Which of the films that contain silicon has the work function we want

Which of these 11 films that contain silicon has a work function of 3.0 eV, within 0.1 eV? We'll check them one by one, using PBEsol in GPAW. Here is what earlier calculations give for the mean nearest-neighbour distance of each candidate.

| candidate | crystal structure | film | mean nearest-neighbour distance (Å) |
|---|---|---|---|
| TiSiGe(110) | F222 | 4.2 Å | 2.5006 |
| Ir2RuSi6(100) | I4/mmm | 5.9 Å | 2.4015 |
| VPtSi(10-10) | P6_3/mmc | 14.6 Å | 2.3989 |
| TiMoSi4(001) | P2/c | 11.8 Å | 2.4690 |
| CoSi(001) | P2_13 | 11.0 Å | 2.2969 |
| CoIrSi2(100) | P2_1 | 13.7 Å | 2.3310 |
| MoSiGe(001) | – | 8 Å, Ge at the surface | 2.5968 |
| LiZrSiAs(100) | P4/nmm | 7.3 Å | 2.5207 |
| WMoSi4(010) | Cmmm | 3.9 Å | 2.4931 |
| Si2C(11-20) | P3m1 | 9.6 Å | 1.9369 |
| Ba3Al2Si2(100) | Immm | 10.6 Å | 2.8978 |

Here is a useful trend. Among films that contain silicon, when the mean nearest-neighbour distance is larger, the work function is mostly smaller. Earlier results show this. We follow it.

1. First candidate: TiMoSi4(001). Result: 4.8 eV.
2. That's above the target. We go for a larger mean nearest-neighbour distance: MoSiGe(001), with 2.5968 Å. Result: 4.5 eV.
3. Above target. Next is Ba3Al2Si2(100), whose mean nearest-neighbour distance is larger, at 2.8978 Å. We get 3.0 eV.

That is within the tolerance of the target. So we have found it, after three runs.